For SiGe5 (P3m1), the pressure is varied until the calculated minimum direct gap equals 1.853 eV within 0.006 eV. All runs use PBE0 in VASP. The geometries were taken from an earlier relaxation with PBEsol. Calculations are available only at the following settings: 0, 0.5, 1 and 1.5 GPa.

The starting point is 0 GPa. The result there is 1.730 eV. The first run, at the extreme setting, fell short of the target. The search is thus confined to one side, and the next run, at 0.5 GPa, gives 1.774 eV. Using a linear estimate from the last two runs, the target lies at about 1.40 GPa. The nearest available setting, 1.5 GPa, gives 1.852 eV. This meets the tolerance, and the search is complete after three runs.

All runs discussed in the preceding text are summarized in the table below, in order of execution.

```
pressure (GPa)  minimum direct gap (eV)
0                                 1.730
0.5                               1.774
1.5                               1.852
```